Which of 8 crystals of two elements has a band gap of 2.9 eV, within 0.1 eV? Runs with DSH in VASP test one candidate at a time. The crystal structures were relaxed beforehand with HSE06+D3, a different method. For every candidate, the mean atomic mass is known in advance. It is listed below.

```
candidate         mean atomic mass (u)
CS2 (Cmce)                          25
MoSe2 (P6_3/mmc)                    85
CO2 (rutile)                        15
HgS (Pnma)                         116
SiS2 (CdI2 type)                    31
RuO4 (C2/c)                         33
BaO (rock salt)                     77
PbO (Pbcm)                         112
```

Among crystals of two elements, a higher mean atomic mass mostly goes with a smaller band gap, according to earlier results. We use this to choose the next candidate. The first candidate, CO2, gives 12.0 eV. The last result is too high, so the search moves to a higher mean atomic mass. HgS (116 u) gives 2.9 eV. This crystal meets the target. The search is complete.